## Finding the biaxial strain in the (0001) plane at which GaInAsP (P3m1) has the required volume per atom

PET-OMAD-S calculations in UPET are used to find at which biaxial strain in the (0001) plane the volume per atom of GaInAsP (P3m1) equals 24.93 Å³, within 0.09 Å³. The accessible settings are limited to -2.4, -1.2, 0, +1.2 and +2.4 %, and no intermediate values can be run.

A first run at 0 % yields 24.05 Å³.

Because stretching a crystal usually gives it more volume, a value that is too low indicates which side to search next. The choice is +2.4 %, giving 24.95 Å³.

This is within the tolerance of the target, and the search ends.

Between the runs, interpolation puts the point of exactly 24.93 Å³ at about +2.35 %.